For WMo3Te4S4 (Pm), the biaxial strain in the (001) plane is adjusted until the volume per atom comes to 20.765 Å³, within 0.100 Å³. The volume per atom is calculated with rev-vdW-DF2 in VASP. Runs are available only at -3, -1.5, 0, +1.5 and +3 %.

At 0 %, the first run gives 21.802 Å³. The last result was too high. The next setting was chosen on the side indicated by a known effect. That effect is that stretching a crystal usually gives it more volume. With -3 %, the value is 20.824 Å³. No further runs are needed. The tolerance is met.